### Selecting a crystal with a target ionisation energy from films with (110) faces

The question addressed here is which of 8 films with (110) faces has an ionisation energy of 7.48 eV, within 0.09 eV. The ionisation energy is calculated with r2SCAN in GPAW for one candidate at a time. Before these calculations were carried out, the crystal structures had been relaxed with a different method, PBEsol. The table below gives the band gap of the candidates, taken from earlier calculations.

| candidate | crystal structure | film | band gap (eV) |
|---|---|---|---|
| LiAlH4(110) | P-43m | 5.7 Å | 5.132 |
| TiSnSe4(110) | Imma | 10.4 Å | 0.707 |
| Si3Ge(110) | Pmn2_1 | 10.4 Å, H-capped | 1.582 |
| HgS(110) | zinc blende | 10.4 Å | 0.828 |
| Cs2PdF6(110) | Fm-3m | 12.6 Å | 2.558 |
| LiCl(110) | – | 7 Å, Li at the surface | 5.937 |
| In2Tl3I5(110) | – | 15 Å, In at the surface | 1.207 |
| LiAgCl2(110) | – | 7 Å, Ag at the surface | 2.464 |

The choice of candidates is guided by earlier results for films with (110) faces, in which the ionisation energy is mostly higher where the band gap is larger.

The first candidate is TiSnSe4(110), and its ionisation energy is calculated to be 5.98 eV. With the value too low, the next choice is Cs2PdF6(110), which has a larger band gap of 2.558 eV and gives 7.57 eV. The search therefore ends with this crystal, which matches the target of 7.48 eV after two runs.